This search went through 10 crystals of four elements to find one with a minimum direct gap of 1.455 eV, within 0.050 eV, with the minimum direct gap obtained for each candidate in turn from LDA calculations in CP2K 2026.2.

For each candidate, the formation energy was available from previous calculations. These values are listed here.

```
candidate           formation energy (eV/atom)
Al2In2AsP3 (P3m1)                       -0.370
AlGa2SbP2 (Imm2)                        -0.314
Al2Ga3InAs6 (P3m1)                      -0.348
ScGeSb3Te7 (P3m1)                       -0.345
BiSbN2F2 (C2/c)                         -0.787
YInCO (P6_3mc)                          -1.252
Ti2InAgO6 (I-42m)                       -2.372
Y2AlGaN4 (Pmm2)                         -1.407
ZnCd5SeS5 (P2)                          -0.681
CdHgSnSe3 (P3m1)                        -0.232
```

Earlier results for crystals of four elements showed that those with a higher formation energy mostly had a smaller minimum direct gap, and this guided the choice of candidates.

First, YInCO was calculated, giving a minimum direct gap of 1.255 eV.

The result was below the target, and we moved to a lower formation energy with Y2AlGaN4 (-1.407 eV/atom), which gave 1.426 eV.

This was the crystal in question, found after two runs.